Goal: an ionisation energy of 4.095 eV, within 0.100 eV. Candidates: 13 films that contain sodium. Method: PBEsol in VASP 6.6.1, one candidate per run.

We already know the band gap of every candidate from earlier calculations. Here they are.

```
candidate       crystal structure                     film  band gap (eV)
NaN3(100)                    C2/m                   11.8 Å           4.13
NaCuSe(100)                P4/nmm                    6.0 Å           0.34
NaC(110)                 I4_1/acd                   11.8 Å           3.10
Na3Ag2Cl5(001)                  –  14 Å, Ag at the surface           1.63
Na4SeS(101)                P4/mmm                   15.3 Å           2.18
KNaH2(001)                      –  11 Å, Na at the surface           2.76
Cs2NaScI6(110)              Fm-3m                    8.4 Å           2.47
Na3PS4(001)                 I-43m                   10.4 Å           2.49
NaTaO3(001)                  Pnma                   10.9 Å           2.92
Na2CdCl4(010)                Pbam                    5.9 Å           3.98
NaBiF6(001)                 Fm-3m                    8.6 Å           3.06
NaLiV2O6(001)                C2/c                    5.4 Å           3.16
Na3Cu2F5(110)              I4/mmm                    9.5 Å           0.60
```

Earlier results for films that contain sodium show that a larger band gap mostly goes with a higher ionisation energy. This guides the choice.

First candidate: NaCuSe(100). Result: 3.499 eV. Below the target. Next candidate: Na3Cu2F5(110), with a larger band gap of 0.60 eV. Result: 4.036 eV. This crystal meets the target of 4.095 eV. The search ends after two runs.